Goal: find, among 15 crystals that contain gallium, a crystal whose effective electron mass is 0.19 mₑ give or take 0.02 mₑ. Method: PBE, code: CP2K, one crystal per run.

For each candidate, the minimum direct gap is known from earlier calculations and is given in the following table.

| candidate | structure | minimum direct gap (eV) |
|---|---|---|
| GaAsO4 | P3_121 | 3.073 |
| Sr2TaGaO6 | Fm-3m | 4.061 |
| ScAlGa2N4 | Pm | 2.596 |
| Y3GaO6 | R3 | 4.111 |
| SrLi3GaTe4 | P-43m | 0.493 |
| AlGa3P4 | P-43m | 1.729 |
| Al2GaInN4 | Cm | 1.602 |
| GaCd2CuS4 | I-42m | 0.436 |
| AlGa2In2P5 | R3m | 0.814 |
| Ga4GeO8 | C2/m | 1.827 |
| Al2GaSb3 | I-4m2 | 0.594 |
| Ga7As3P4 | R3m | 0.693 |
| Al2Ga2AsP3 | Cm | 1.229 |
| LiGaO2 | P4/mmm | 0.677 |
| AlGa2P3 | P3m1 | 1.737 |

A useful guide for crystals that contain gallium: in earlier results, a larger minimum direct gap mostly came with a larger effective electron mass. We choose candidates with this in mind.

1. For Al2Ga2AsP3, the first candidate, the effective electron mass is 0.13 mₑ.
2. Too low. The next candidate is Al2GaInN4, with a larger minimum direct gap of 1.602 eV, and it gives 0.18 mₑ.

This is within the tolerance, so the search ends with this crystal after two runs.